Target: a minimum direct gap of 5.27 eV for NaYC2O6 (C2), tolerance 0.01 eV. Variable: strain along [100] under uniaxial stress. Calculations: r2SCAN in VASP 6.6.1. The crystal structures were relaxed beforehand with a different method, PBE. The accessible settings are limited to -1.6, -0.8, 0, +0.8 and +1.6 %.

Starting at 0 %, the calculation gives 5.31 eV. Too high. To establish the direction, the next run is at -1.6 %, which gives 5.35 eV.

By a linear estimate, the target lies at about +1.60 %. Running at the nearest available setting, +1.6 %, gives 5.27 eV. This satisfies the tolerance, so no further runs are needed. Total: three runs.